Adjustment of biaxial strain in the (001) plane to reach a prescribed product of resistivity and mean free path for LaH2 (fluorite)

The biaxial strain in the (001) plane at which the product of resistivity and mean free path of LaH2 (fluorite) reaches 16.772 ×10⁻¹⁶ Ω m² within 0.010 ×10⁻¹⁶ Ω m² is sought. It is determined by PBEsol calculations with Quantum ESPRESSO. The settings available for runs are limited to -1.5, -1, -0.5 and 0 %.

The calculation at -1.5 % yields 16.612 ×10⁻¹⁶ Ω m². With the end of the range already tried and found too low, the remaining settings all lay on one side. Of these, -0.5 % was chosen next. It gave 16.768 ×10⁻¹⁶ Ω m². With this, 16.772 ×10⁻¹⁶ Ω m² is matched within the tolerance after two runs, and the search is closed.